Which of 14 phosphorus-doped crystals has a maximum gap near the Fermi level of 1.02 eV? A deviation of up to 0.05 eV is accepted. The maximum gap near the Fermi level is computed with PBE in GPAW, for one crystal after another.

The following table lists the change in volume per atom of each candidate. These values come from earlier calculations.

| candidate | crystal structure | defect | change in volume (%) |
|---|---|---|---|
| Ge2Se3S | C2 | P-doped, +2% biaxial strain in the (100) plane, cell of 36 atoms | -0.285 |
| CaBe2CS | P3m1 | P-doped, +1.2% biaxial strain in the (0001) plane, cell of 30 atoms | 0.112 |
| Si3Ge2 | C2/m | P-doped, cell of 30 atoms | -0.690 |
| Rb2PdC2 | P-3m1 | P-doped, −0.75% biaxial strain in the (0001) plane, cell of 30 atoms | 1.872 |
| Ge3TeSeS | Cm | P-doped, cell of 24 atoms | -3.118 |
| Al3SbAs2 | P3m1 | P-doped, cell of 24 atoms | -0.997 |
| Si5GeSnC5 | R3 | P-doped, cell of 24 atoms | 0.086 |
| AlAs | I-4m2 | P-doped, +1.5% biaxial strain in the (001) plane, cell of 54 atoms | -0.301 |
| Si7Ge3 | R3m | P-doped, cell of 30 atoms | -1.134 |
| GeSe2 | I-42d | P-doped, cell of 24 atoms | -1.818 |
| ZrHfTi2O8 | Pm | P-doped, cell of 24 atoms | -5.306 |
| Sr2SeS | P4/mmm | P-doped, cell of 32 atoms | -0.202 |
| CsLi3S2 | P-3m1 | P-doped, cell of 36 atoms | 0.839 |
| Si | diamond | P-doped, cell of 54 atoms | -0.467 |

Among phosphorus-doped crystals, a larger change in volume per atom mostly goes with a larger maximum gap near the Fermi level. The search uses this to choose the next candidate. P-doped ZrHfTi2O8 is calculated first. It gives 0.95 eV. The value is too low. P-doped GeSe2 is calculated next, because its change in volume per atom of -1.818 % is larger. The result is 1.02 eV. This crystal meets the tolerance. The search among candidates is complete.